For NaNbS2 (P6_3/mmc), the biaxial strain in the (0001) plane is varied until the density comes to 4.29 g/cm³ within 0.01 g/cm³. Method: PBE, program: GPAW. The available settings are limited to -2.25, -1.5, -0.75 and 0 %.

The first run is made at -1.5 %. Result: 4.25 g/cm³.

Because stretching a crystal usually lowers its density, and the value obtained so far is too low, the search was moved to -2.25 %. This run gave 4.29 g/cm³.

This is within the tolerance, and the search ends.